### Exercise: tuning the electron affinity of Al2B3As5 (C2) through the thickness of a film with (100) faces

Exercise: find the thickness of a film with (100) faces for which the electron affinity of Al2B3As5 (C2) equals 3.73 eV to within 0.03 eV. We use PBEsol, as implemented in CP2K 2026.2. All crystal structures had been optimized with r2SCAN before the calculations. The calculations are limited to the settings 4.1, 8.2, 12.4 and 16.5 Å.

The first run is at 4.1 Å. It gives 4.18 eV. The first setting lies at the end of the range. Its value is too high. So the search continues on the one side that is left, with 12.4 Å. This gives 3.62 eV.

The target is enclosed by the runs at 4.1 Å and 12.4 Å. A run at 8.2 Å, inside this range, gives 3.73 eV. The result agrees with the target 3.73 eV within the tolerance. We stop after three runs.